For GeSnSe4 (P2/m), we seek the share of Se replaced by S that yields a lattice parameter c of 6.5199 Å to within 0.0200 Å, by means of LDA calculations in SIESTA 5.4.2. The search is restricted to the discrete settings 0, 25, 50, 75 and 100 %.

Starting at 100 %, we obtain 6.1464 Å.
Because the first run, performed at the limiting setting, fell short of the target, the search is confined to one side, and 75 % is evaluated next, yielding 6.2240 Å.
The direction of the last step was correct but its size too small. Continuing to 25 % gives 6.4083 Å.
The last step went the right way but stopped short of the target, so 0 % is tried next, returning 6.5309 Å.
Agreement with 6.5199 Å is thus achieved within the tolerance, concluding the search after four runs.
Interpolation indicates that exactly 6.5199 Å corresponds to roughly 2.2 %.